This section records a search among 11 crystals of space group Pm for one with a band gap of 3.0 eV, with a tolerance of 0.1 eV. Candidates are calculated one after another with HSE06@PBE using GPAW. Before these calculations, the crystal structures were relaxed with r2SCAN.

Known values of mean atomic mass for the candidates are as follows.

| candidate | mean atomic mass (u) |
|---|---|
| Si5SnN8 | 26.51 |
| Zn5HgTe6 | 107.76 |
| Al3Ga2In3N8 | 42.31 |
| MgZn2HgS4 | 60.49 |
| Zn5HgS6 | 59.99 |
| Al6Sb3As2P | 59.00 |
| AlIn3P4 | 61.92 |
| Hf2WMoO10 | 56.91 |
| La3In4BiO12 | 63.85 |
| Si4GePbN8 | 36.02 |
| Zn5HgSe6 | 83.44 |

Among crystals of space group Pm, a higher mean atomic mass has mostly gone with a smaller band gap in earlier results, and the choice of candidates is guided by this.

The first calculation, for Hf2WMoO10, yields 2.6 eV. That falls short, so the next candidate is Al3Ga2In3N8, with a lower mean atomic mass of 42.31 u. The calculation gives 2.3 eV. With Al3Ga2In3N8 the result moves the wrong way, so the mean atomic mass is only a rough guide. The search continues from here. Since the result falls short of the target, Si5SnN8 is chosen next for its lower mean atomic mass of 26.51 u. Its value is 4.5 eV. Joining the last two results by a straight line gives a mean atomic mass of about 37.28 u for the target. Si4GePbN8, with 36.02 u, is the closest of those remaining and gives 3.0 eV. The crystal sought has therefore been found, after four runs.